Selecting from crystals of space group R3m that contain palladium by elastic constant C11

Using LAMMPS with EAM, we calculate the elastic constant C11 of one candidate at a time until one of the 15 crystals of space group R3m that contain palladium comes within 2.0 GPa of 265.0 GPa. Earlier calculations provide the volume per atom for all candidates, listed here.

| candidate | volume per atom (Å³) |
|---|---|
| Ni2Pd2Pt3 | 13.960 |
| FeCo2Pd2 | 12.887 |
| Co2NiPd2 | 12.816 |
| FeNiPdPt | 13.078 |
| FeCoNiPd | 12.302 |
| Fe2Co2Ni2PdPt | 12.118 |
| Ni2PdPt | 12.989 |
| Fe2Co2Pd | 12.265 |
| Ni4PdPt2 | 12.809 |
| CoNi4Pd8Pt3 | 13.807 |
| Fe4CoNiPd2 | 12.313 |
| Co3Ni2Pd2 | 12.370 |
| CoNi3Pd4 | 13.184 |
| FeNi2Pd | 12.249 |
| Fe2CoPd | 12.519 |

We can use what is known about crystals of space group R3m that contain palladium. In earlier results, those with a larger volume per atom mostly had a higher elastic constant C11, and we choose the next candidate accordingly. For Fe2Co2Pd, our first candidate, the calculation gives 242.7 GPa. We fell short, so next comes FeCo2Pd2, whose volume per atom of 12.887 Å³ is larger. Its result is 273.0 GPa. A straight line through the last two results puts the target at a volume per atom of about 12.723 Å³. Of the candidates left, Ni4PdPt2 comes nearest, with 12.809 Å³, and it gives 255.7 GPa. To bring the result up, we pick a crystal with a larger volume per atom, namely Co2NiPd2 at 12.816 Å³. The calculation gives 266.1 GPa. That is within the tolerance, so this crystal is the one we wanted.